### Setting the lattice parameter c of MgSn5O6 (Cm) through the pressure

Calculations with r2SCAN+D3(BJ) in VASP are used to find at which pressure the lattice parameter c of MgSn5O6 (Cm) comes to 6.981 Å, within 0.020 Å. Calculations can be done at 0, 3, 6 and 9 GPa only.

At 0 GPa, the first run gives 7.169 Å. The value so far is too high. Since pressure usually shortens the lattice parameters, the next setting is 3 GPa. It gives 6.980 Å.

This value is within the tolerance of the target. The search took two runs in total. By interpolation, a value of exactly 6.981 Å corresponds to about 2.98 GPa.